**Search for the pressure that gives Ge3Te2Se (C2/m) a target density**

The question is at which pressure the density of Ge3Te2Se (C2/m) reaches 6.43 g/cm³, within 0.02 g/cm³. Calculations with r2SCAN in GPAW answer it. The set of accessible settings is limited to 0, 1, 2, 3 and 4 GPa.

The first run is made at 0 GPa. It gives 6.13 g/cm³.
The last result was too low. It follows from physics that pressure raises the density. The search accordingly proceeds to 2 GPa. The run gives 6.34 g/cm³.
A straight line through the last two runs reaches the target at about 2.9 GPa. The nearest available setting is 3 GPa. It gives 6.44 g/cm³.
The target of 6.43 g/cm³ is met within the tolerance. The search stops here.